At what pressure does the density of In3Ni2 (P-3m1) reach 9.88 g/cm³, to within 0.05 g/cm³? This is answered with a series of PBEsol calculations in VASP 6.6.1. The permitted settings are fixed at 0, 4, 8 and 16 GPa, and no other values can be requested.

We start at 4 GPa, which gives 9.15 g/cm³. At this point the result is too low. It is known that pressure raises the density, so the search moves to 8 GPa, obtaining 9.41 g/cm³. Drawing a straight line through the two most recent points suggests about 15.2 GPa. The closest setting that can be used is 16 GPa, yielding 9.87 g/cm³. The result is close enough to 9.88 g/cm³, and the search stops here after three runs.